To find the share of Cu replaced by Cd that brings the volume per atom of Th2Cu (I4/mcm) to 26.47 Å³, within a tolerance of 0.20 Å³, a sequence of PBEsol calculations was run with the unnamed code. It should be kept in mind that the available settings are limited to 0, 25, 50, 75 and 100 %.

The search begins at 0 %, where the result is 24.32 Å³. A value that is too low at the very end of the range leaves only the settings on one side to be tried, and the search accordingly moved to 25 %, where the result was 25.31 Å³. Linear estimation from the two most recent results places the target near 54 %. The closest setting on offer is 50 %, where the result is 26.37 Å³. This lies within the tolerance, and the search ended there.